To find where the mean nearest-neighbour distance of Al2GaAs3 (P3m1) comes to 2.4326 Å, within 0.0008 Å, we vary the strain along [1-100] under uniaxial stress and calculate each setting with LDA in GPAW. Only the settings -1.6, -0.8, 0, +0.8 and +1.6 % are available for calculation.

A first calculation at 0 % yields 2.4385 Å. The value so far is too high. Since stretching a crystal usually moves its atoms apart, the next run moves to -1.6 %, which gives 2.4252 Å.

A linear estimate places the target around -0.71 %. We take the nearest setting, -0.8 %, and obtain 2.4323 Å. This result lies close enough to the target of 2.4326 Å, and the search ends after three runs.